Which of 11 crystals of space group Fm-3m has an electronic permittivity of 3.94 within 0.02? Candidates are calculated one at a time with r2SCAN+D3(BJ)-ATM in the unnamed code.

Known band gaps of the candidates, from earlier calculations, are as follows.

| candidate | band gap (eV) |
|---|---|
| K2TaNbO6 | 2.3 |
| Sr2NbGaO6 | 3.8 |
| Cs2SnF6 | 6.8 |
| Sr2HfSiO6 | 4.9 |
| Ba2TaAlO6 | 4.1 |
| Sr2HfGeO6 | 5.4 |
| Sr2LaNbO6 | 3.6 |
| Sr2NbAlO6 | 3.5 |
| Sr2NbInO6 | 4.2 |
| Ba2ScTaO6 | 3.6 |
| Ca2ScTaO6 | 3.7 |

Within crystals of space group Fm-3m, earlier results link a larger band gap to a lower electronic permittivity in most cases. The selection relies on this.

1. The search starts with K2TaNbO6, which gives 5.30.
2. Since the value exceeds the target, Sr2NbInO6 is chosen next for its larger band gap of 4.2 eV. Result: 4.24.
3. A straight line through the last two results places the target at a band gap of about 4.7 eV. Of the remaining candidates, Sr2HfSiO6 is nearest, at 4.9 eV, and gives 3.93.

This is the crystal sought, and the search ends.